The aim is to find the strain along [110] under uniaxial stress that brings the volume per atom of Ti2N (rutile) to 11.980 Å³ within 0.010 Å³, using HSE06 calculations performed in the unnamed code. The available runs are restricted to the settings -1.5, -0.75, 0, +0.75 and +1.5 %.

A first calculation at −1.5 % gives 11.956 Å³. It is known that stretching a crystal usually gives it more volume. With the present value too low, the appropriate next setting is 0 %, and it gives 12.066 Å³. The target lies between the results at −1.5 % and 0 %, so the next run is at −0.75 %, between the two. It gives 12.010 Å³. No setting meets the tolerance. The target of 11.980 Å³ lies between the results for the neighbouring settings −1.5 % and −0.75 %, but neither is close enough. The nearer of the two is −1.5 %, with 11.956 Å³. Linear interpolation between the two results reaches the target at about −1.17 %.